Which of 14 crystals of space group Imma has a density of 4.63 g/cm³, within 0.30 g/cm³? To answer this, the density of one candidate after another is calculated with PET-OMat-S in UPET.

The table below gives the known mean atomic mass of every candidate.

| candidate | mean atomic mass (u) |
|---|---|
| LiNiO2 | 24.4 |
| GeSnO2 | 55.8 |
| TaRu | 141.0 |
| PdPbO2 | 86.4 |
| CrCuSnS4 | 51.8 |
| ZnCrAlS4 | 38.9 |
| SrAg2 | 101.1 |
| ZnSnH6 | 23.8 |
| Sc2AlInN4 | 36.0 |
| BaZn2 | 89.4 |
| YZnPb | 120.5 |
| TiW | 115.9 |
| Ge2SiN4 | 32.8 |
| YScN2 | 40.5 |

Earlier results for crystals of space group Imma show that those with a higher mean atomic mass mostly have a higher density. This trend guides the choice of the next candidate. Starting with TiW, we obtain 11.75 g/cm³. The value is above the target. The next candidate therefore has a lower mean atomic mass: Ge2SiN4, at 32.8 u, gives 5.68 g/cm³. Since the last result is too high, ZnSnH6 is chosen next for its lower mean atomic mass of 23.8 u. The calculation gives 2.65 g/cm³. A straight line through the last two results puts the target at a mean atomic mass of about 29.7 u. Of the crystals left, LiNiO2 comes nearest (24.4 u), and it gives 4.78 g/cm³. This is the crystal the search was looking for, so no further candidates need to be checked.